### MgSc2C2 (P-6m2): finding the right biaxial strain in the (0001) plane for a target mean nearest-neighbour distance

At which biaxial strain in the (0001) plane does the mean nearest-neighbour distance of MgSc2C2 (P-6m2) come to 2.206 Å, give or take 0.001 Å? We answer this with revTPSS runs in VASP 6.6.1. The available settings are limited to -1, -0.5, 0, +0.5 and +1 %, and the answer must be sought among these.

Run 1 at 0 % gives 2.202 Å. With the value too low and knowing that stretching a crystal usually moves its atoms apart, we step over to +1 %. That run gives 2.210 Å.

From a straight line through the two latest results, the target should be near +0.50 %. At +0.5 %, the closest option, the result is 2.206 Å. Close enough to 2.206 Å, so we're done.